For NiO2 (P-3m1), the minimum optical phonon frequency should come to 490.63 cm⁻¹, within 1.00 cm⁻¹. Calculations with PBE+D3(BJ) in VASP 6.6.1 determine the biaxial strain in the (0001) plane needed. Calculations are available only at the following settings: -1.5, -0.75, 0, +0.75 and +1.5 %.

The first run, at 0 %, gives 480.62 cm⁻¹. This is too low, and one run does not show which way to go. A second run at +0.75 % gives 475.88 cm⁻¹. The last two runs, joined by a straight line, point to about -1.58 %. The run at -1.5 %, the nearest setting, gives 490.06 cm⁻¹. Here the result meets the tolerance, and the search ends.